This search goes through 11 single layers looking for an electron affinity of 4.592 eV within 0.070 eV. The electron affinity of each candidate comes from a separate PBE+D3(BJ) calculation in VASP. From earlier calculations, the band gap of every candidate is already known:

```
candidate   band gap (eV)
Sc2Te2Se              0.6
Ga2InSe2S             1.9
TaWS4                 0.0
LiHf2CuSe5            0.4
TeI                   0.8
GeAsSe                1.9
ZnCd2Cl6              4.0
Ti2CO2                1.1
InAgI4                0.8
Bi4Te3Se3             1.0
TiPtSnSe6             0.5
```

In earlier results for single layers, the electron affinity was mostly smaller where the band gap was larger. We use that to pick the next candidate. For TiPtSnSe6, the first candidate, we get 4.835 eV. Above target. Going to a larger band gap, we calculate Bi4Te3Se3 (1.0 eV) and get 4.612 eV. That matches 4.592 eV within the tolerance, so this crystal is the one, found after two runs.